The question was which of 10 crystals that contain zinc reaches a minimum direct gap of 0.861 eV within 0.100 eV, and we answered it by calculating one candidate at a time with HSE06+D3(BJ) in VASP. All structures were relaxed with PBEsol before these calculations.

The table gives the known mean atomic mass of every candidate.

| candidate | mean atomic mass (u) |
|---|---|
| ZnSnSb2 (I-42d) | 106.9 |
| CdZnS2 (P3m1) | 60.5 |
| ZnSnAs2 (I-42d) | 83.5 |
| ZnHgO2 (P3m1) | 74.5 |
| ZnCd4Se2S3 (Imm2) | 76.9 |
| ZnSe (wurtzite) | 72.2 |
| MgZnO2 (R-3m) | 30.4 |
| ZnO (wurtzite) | 40.7 |
| Mg3ZnO4 (R-3m) | 25.3 |
| Zn4CdS5 (R3m) | 53.4 |

Since crystals that contain zinc with a higher mean atomic mass have mostly shown a smaller minimum direct gap in earlier results, the candidates are chosen with this in mind.

The first candidate is ZnSnSb2, whose minimum direct gap comes out as 0.577 eV. The result is under the target, so the next choice was ZnSnAs2, with its lower mean atomic mass of 83.5 u. It gives 0.730 eV. A straight line through the last two results puts the target at a mean atomic mass of about 63.5 u. Of the remaining candidates, CdZnS2 (60.5 u) comes nearest, and it gives 2.577 eV. Joining the last two results by a straight line suggests a mean atomic mass of roughly 81.9 u. The closest remaining candidate is ZnCd4Se2S3, at 76.9 u, which yields 1.824 eV. Taken together, the results so far and the rule guiding the search place the wanted crystal at a mean atomic mass between 76.9 u and 83.5 u, but none of the remaining untried candidates falls in that range. The closest result was that of ZnSnAs2, at 0.730 eV, so the search ends here after four runs without a match.